# Selection by substitution energy within mercury-doped crystals that contain oxygen

This section reports on a search among 10 mercury-doped crystals that contain oxygen for one with a substitution energy of 4.2 eV, with a tolerance of 0.3 eV. Each candidate is calculated in turn with SevenNet-0 in SevenNet. Earlier calculations provide the change in volume per atom for every candidate, as set out in the following table.

```
candidate  crystal structure                                                                defect  change in volume (%)
YAgO2               P6_3/mmc  Hg-doped, +1.2% biaxial strain in the (0001) plane, cell of 32 atoms                  0.30
InCuO2                  R-3m                                            Hg-doped, cell of 28 atoms                  1.36
AlCuSi2O6               C2/c                                            Hg-doped, cell of 40 atoms                 -0.47
ScZnAlO4                 R3m                                            Hg-doped, cell of 28 atoms                  5.28
AlAgO2                  R-3m                                            Hg-doped, cell of 28 atoms                  5.54
Ti2GaCuO6                 R3                                            Hg-doped, cell of 40 atoms                  3.78
AlGaCu2O4              P-3m1                                            Hg-doped, cell of 32 atoms                  2.18
LaAlO3                I4/mcm                                            Hg-doped, cell of 40 atoms                  5.62
AlBO3                   R-3c                                            Hg-doped, cell of 40 atoms                  6.51
InCu3O2                 R-3m                                            Hg-doped, cell of 24 atoms                  0.68
```

Within mercury-doped crystals that contain oxygen, earlier results suggest that the substitution energy is mostly higher where the change in volume per atom is larger. The candidates are chosen with this in mind. The search started from Hg-doped AlAgO2, for which the calculated substitution energy is 8.6 eV. The result lies above the target. Accordingly, Hg-doped AlGaCu2O4 was selected, whose change in volume per atom of 2.18 % is smaller. Its calculation yielded 1.2 eV. The last two results, taken on a straight line, point to a change in volume per atom of approximately 3.54 %. This is best matched among the remaining crystals by Hg-doped Ti2GaCuO6, with 3.78 %. The result was 3.2 eV. A straight line through the last two results places the target at a change in volume per atom of about 4.58 %. Of the remaining candidates, Hg-doped ScZnAlO4 comes nearest, at 5.28 %, and it gave 8.1 eV. The search has concluded without a match. On the basis of the results so far and the rule that guided the search, the wanted crystal should have a change in volume per atom between 3.78 % and 5.28 %, but none of the untried candidates falls in that interval. The closest result was that of Hg-doped Ti2GaCuO6, at 3.2 eV.